**Picking a crystal with a set shear modulus from crystals of two elements**

Which of 9 crystals of two elements has a shear modulus of 89.27 GPa, within 5.00 GPa? The shear modulus is calculated for one candidate at a time, with revPBE in VASP 6.6.1. Below, the volume per atom of each candidate is given as found in earlier calculations.

| candidate | structure | volume per atom (Å³) |
|---|---|---|
| ScN | rock salt | 11.720 |
| HfZn2 | cubic Laves | 16.911 |
| CoSi2 | fluorite | 12.956 |
| VC | rock salt | 9.120 |
| ZrC | rock salt | 13.206 |
| TiN | rock salt | 9.747 |
| ZrN | rock salt | 12.272 |
| TiC | rock salt | 10.327 |
| TaZn2 | cubic Laves | 15.245 |

Earlier results for crystals of two elements show that those with a larger volume per atom mostly have a lower shear modulus. This guides the choice of candidates. First in line is ScN, with a calculated value of 149.62 GPa. Too high. A larger volume per atom should help, so TaZn2 (15.245 Å³) comes next and yields 89.54 GPa. This crystal is the one that was looked for, and the search ends here.